Identifying a crystal with a specified volume per atom among crystals of space group I-4

The question is which of 15 crystals of space group I-4 has a volume per atom within 0.6 Å³ of 26.5 Å³. PET-MAD-S 1.6+D3(BJ) calculations in UPET 0.3.1 are done for one candidate at a time.

The following table gives the known mean atomic mass of every candidate.

| candidate | mean atomic mass (u) |
|---|---|
| ZnAlBiS4 | 61 |
| GaInAg2Se4 | 90 |
| Ga2CdS4 | 54 |
| In2CdSe4 | 94 |
| AlGaAg2Te4 | 103 |
| GaCu2BSe4 | 65 |
| GaInAg2S4 | 66 |
| AlAsS4 | 38 |
| AlAsO4 | 28 |
| AlGaAu2S4 | 77 |
| Cd2SiGeAs4 | 78 |
| GaInAg2Te4 | 114 |
| HfTiS4 | 59 |
| MgAg2SnTe4 | 109 |
| ZrHfSiGeO8 | 42 |

For crystals of space group I-4, earlier results indicate that the volume per atom is mostly larger when the mean atomic mass is higher. This rule guided the next choice. The first calculation is for AlGaAg2Te4 and gives 30.2 Å³. The value exceeds the target. Next is GaInAg2Se4, whose mean atomic mass is lower, at 90 u. The result is 25.9 Å³. The search ends here, as this crystal fits the target. In total, two runs were made.